Tuning the strain normal to the plane of AgPb3 (I4/mmm) by biaxial strain in the (100) plane

This section determines the biaxial strain in the (100) plane for which the strain normal to the plane of AgPb3 (I4/mmm) is 1.46 % within 0.30 %. All runs use EAM in LAMMPS 22 Jul 2025. Runs are available at -1.5, -0.75, +0.75 and +1.5 % and at no intermediate or further settings.

The first calculation is done at +1.5 % and gives -2.60 %.

Because a crystal that is stretched in a plane usually gets thinner across it, a value that is too low indicates which side to search. The next setting was +0.75 %, and the result was -1.31 %.

A straight line through the last two runs reaches the target at about -0.86 %. The nearest available setting is -0.75 %, which gives 1.31 %.

This is sufficiently close to the target of 1.46 %, so the search ends after three runs.